In this example, the biaxial strain in the (100) plane is sought at which the volume per atom of PdPtSiGe (P2_1/m) reaches 16.474 Å³, within 0.020 Å³. The question is answered by calculations with optB88-vdW in CP2K. For this question, the settings at which runs can be carried out are -1, -0.5, 0, +0.5 and +1 %, and no others.

A value of 16.364 Å³ is found in the first run, which is made at −0.5 %.

A value that is too low has been obtained. As stretching a crystal usually gives it more volume, the next run is made at +0.5 %. This run yields 16.521 Å³.

If a straight line is drawn through the last two results, the target is reached at about +0.20 %. The run is made at the nearest available setting, 0 %, and gives 16.441 Å³.

The target of 16.474 Å³ lies between the results for the neighbouring settings 0 % and +0.5 %, but neither result is within the tolerance. No setting meets the target. The closest is 0 %, with 16.441 Å³. A straight line between the two results reaches the target at about +0.21 %.